# Finding the share of F replaced by O that gives Ag2F (CdI2 type) a target volume per atom

To find the share of F replaced by O that brings the volume per atom of Ag2F (CdI2 type) to 14.2 Å³ (within 0.1 Å³), I ran a series of r2SCAN calculations with VASP. For this one, runs can be done at 0, 25, 50, 75 and 100 % and nowhere in between.

The first run, at 75 %, gives 14.4 Å³. Too high, but a single run doesn't show the trend. A second run at 50 % gives 14.5 Å³. The result moved away from the target, so I went the other way, to 100 %, which gives 14.2 Å³. The result is within the tolerance around the target, which ends the search after three runs.